To locate the biaxial strain in its plane giving an effective hole mass of 0.62 mₑ (within 0.01 mₑ) for Bi2Te2Se (single layer), a series of PBE calculations was run in VASP 6.6.1. The grid of settings comprised 0, +1, +2 and +3 % only.

A first calculation was made at 0 % and gave 0.52 mₑ. A value that was too low came from the first run, which used an extreme setting. The remaining settings all lay on one side, so +1 % was taken next, with a result of 0.53 mₑ. The last step had moved in the right direction but not far enough, so the next run was made further on, at +2 %. It gave 0.57 mₑ. The straight line through the previous two runs crossed the target at about +3.3 %. At +3 %, the setting nearest to this, the value was 0.61 mₑ. This lay close enough to the target of 0.62 mₑ, and the search stopped after four runs.

All runs described above are listed in the table below in the order in which they were performed.

| strain (%) | hole mass (mₑ) |
|---|---|
| 0 | 0.52 |
| 1 | 0.53 |
| 2 | 0.57 |
| 3 | 0.61 |